### Selection of a candidate from films with (010) faces on the basis of electron affinity

This section describes a search among 8 films with (010) faces for an electron affinity of 2.27 eV (tolerance 0.06 eV). Candidates were calculated sequentially with PBE in Quantum ESPRESSO. For reference, the values of mean nearest-neighbour distance obtained in earlier calculations are summarised below for all candidates.

```
candidate       crystal structure   film  mean nearest-neighbour distance (Å)
TiO2(010)                    Pnma  7.5 Å                                1.823
Ba2TaBiO6(010)               C2/m  6.1 Å                                2.115
TiSiO4(010)                  Cmmm  6.4 Å                                1.794
Li2TaNbO6(010)               Amm2  6.6 Å                                1.878
Al5SbAs3P(010)               Imm2  8.2 Å                                2.454
Na2ZnGeO4(010)               C2/m  6.1 Å                                1.971
Cu2ICl(010)                Pmc2_1  7.0 Å                                2.376
ZnWO4(010)                   P2/c  5.8 Å                                1.864
```

The choice of the next candidate draws on earlier results for films with (010) faces, in which a larger mean nearest-neighbour distance was mostly accompanied by a smaller electron affinity.

The first calculation, for Li2TaNbO6(010), yields an electron affinity of 3.83 eV. The value lies above the target. The next candidate, Ba2TaBiO6(010), has a larger mean nearest-neighbour distance of 2.115 Å and yields 2.28 eV. The search thus ends with this crystal, whose value agrees with the target of 2.27 eV within the tolerance.